Goal: a maximum zone-centre phonon frequency without LO shift of 243.72 cm⁻¹ (tolerance 20.00 cm⁻¹) among 15 crystals of space group P6_3mc. Method: PBE in GPAW 26.7.0, one candidate per run. For each candidate, the volume per atom from earlier calculations is as follows.

```
candidate  volume per atom (Å³)
WSiC2                     11.81
CaGa2GeTe                 27.19
NbTlC2                    16.51
VGaC2                     12.52
MgS                       23.06
Ge3C                      17.84
MgZnSe2                   25.20
ZnHgS2                    23.39
TaC                       14.11
TiSiC2                    11.86
LiFeN                     10.93
NbSiC2                    12.42
Hg2SeS                    28.93
TaGaC2                    13.96
HgZnTe2                   32.88
```

To choose among the candidates, I rely on earlier results for crystals of space group P6_3mc, which show that those with a larger volume per atom mostly have a lower maximum zone-centre phonon frequency without LO shift. Starting candidate: NbSiC2, result 693.28 cm⁻¹. Since the value exceeds the target, I took MgZnSe2, whose volume per atom is larger at 25.20 Å³. The result was 315.65 cm⁻¹. By a linear estimate from the last two results, the target corresponds to a volume per atom near 27.63 Å³. The closest candidate left is CaGa2GeTe, at 27.19 Å³. It gave 236.48 cm⁻¹. That matches the target of 243.72 cm⁻¹ within the tolerance, so this is the crystal I was after.